The question is which biaxial strain in the (111) plane brings the mean nearest-neighbour distance of CuPd (CsCl type) to 2.5677 Å, within 0.0020 Å. It is answered with HISS in the unnamed plane-wave code. Values are available at -1.5, -1, -0.5 and 0 %. Other settings have no entries.

At 0 %, the first run gives 2.5990 Å. Because stretching a crystal usually moves its atoms apart, a value that is too high calls for a move to -0.5 %. The run with -0.5 % gives 2.5883 Å. A straight line through the last two runs reaches the target at about -1.46 %. The nearest available setting is -1.5 %. It gives 2.5672 Å. The target is met within the tolerance. The search ends after three runs.